We look for a substitution energy of 1.0 eV, within 0.1 eV, among 12 aluminium-doped crystals. The candidates are calculated one after the other with r2SCAN, run in the unnamed plane-wave code.

For every candidate, the change in volume per atom is already known from earlier calculations. Here they are.

```
candidate  crystal structure                      defect  change in volume (%)
Si3Sn2                  R-3m  Al-doped, cell of 30 atoms                  -1.4
ThCoSn                 P-62m  Al-doped, cell of 27 atoms                  -1.1
Ti4Co7Ge6              Im-3m  Al-doped, cell of 34 atoms                   0.0
Fe                       fcc  Al-doped, cell of 27 atoms                  -0.1
SiGe3                    R3m  Al-doped, cell of 64 atoms                   0.1
Cd4TeS3                 R-3m  Al-doped, cell of 32 atoms                  -0.3
RuWSi                  P-62m  Al-doped, cell of 27 atoms                   0.5
Mo3Sn                  Pm-3n  Al-doped, cell of 32 atoms                  -1.0
MnGa2Se4                 I-4  Al-doped, cell of 35 atoms                  -0.5
MgInAg2F7               Imma  Al-doped, cell of 44 atoms                  -2.8
AgSn2               fluorite  Al-doped, cell of 24 atoms                  -1.6
MgZnTe2                  R3m  Al-doped, cell of 32 atoms                   1.3
```

Among aluminium-doped crystals, a larger change in volume per atom has mostly gone with a higher substitution energy in earlier results. This helps us decide which candidate to try. Our first calculation is for Al-doped SiGe3. The substitution energy is 0.3 eV. The result falls short of the target. So we look for a larger change in volume per atom and take Al-doped RuWSi, with 0.5 %. Its result is 1.0 eV. The result lies within the tolerance, so we have found the crystal we wanted after two runs.